The target is a Young's modulus of 72.5 GPa, within 2.0 GPa. The candidates are 10 crystals that contain lanthanum. Each run uses PET-MAD-S 1.6 in UPET 0.3.1 on one candidate.

Previous calculations provide the volume per atom of all candidates. The table below lists them.

| candidate | structure | volume per atom (Å³) |
|---|---|---|
| LaS | rock salt | 25.6 |
| LaPd3Se4 | Pm-3n | 22.0 |
| La3Au4Sn4 | Immm | 25.2 |
| LaYSi | I4/mmm | 27.8 |
| LaTeF | P6_3mc | 28.2 |
| Li2La | P6/mmm | 26.5 |
| BaLaAuSi3 | Amm2 | 24.1 |
| LaGa3Ag | I-4m2 | 20.3 |
| CaLaCd4 | F-43m | 25.3 |
| LaZr3Si4 | Pm | 19.5 |

For crystals that contain lanthanum, earlier results link volume per atom and Young's modulus. A higher value of one mostly comes with a lower value of the other. The choice of candidates follows this.

A first calculation for BaLaAuSi3 yields a Young's modulus of 92.7 GPa. This is above the target. The next crystal is LaS, whose volume per atom of 25.6 Å³ is larger. It gives 114.4 GPa. Contrary to the rule of thumb, LaS moved the result away from the target. Other factors besides the volume per atom play a part. The search goes on from here. Since the value is too high, the next candidate is LaTeF, whose volume per atom is larger (28.2 Å³). Result: 53.4 GPa. A linear estimate gives about 27.4 Å³ for the volume per atom. Among the remaining crystals, LaYSi at 27.8 Å³ is nearest. It gives 73.2 GPa. LaYSi meets the target with 73.2 GPa. The search took four runs.